### Dependence of the minimum direct gap of Ba3Ti2SnO9 (P4/mmm) on pressure

Aim: to find the pressure at which the minimum direct gap of Ba3Ti2SnO9 (P4/mmm) reaches 1.918 eV, within 0.005 eV. Method: PBEsol calculations in VASP 6.6.1. Structural relaxation preceded these calculations and was done with PBE. Calculations can be carried out at the following settings only: 0, 4, 8 and 16 GPa.

An initial run at 16 GPa returns 2.015 eV. The first run used an end setting of the range and its result was too high, so only settings on one side remain. The next is 8 GPa, which gives 1.974 eV. A straight line through the last two runs reaches the target at about -2.9 GPa. The nearest available setting is 0 GPa, which gives 1.916 eV. This meets the target of 1.918 eV within the tolerance, and the search stops here.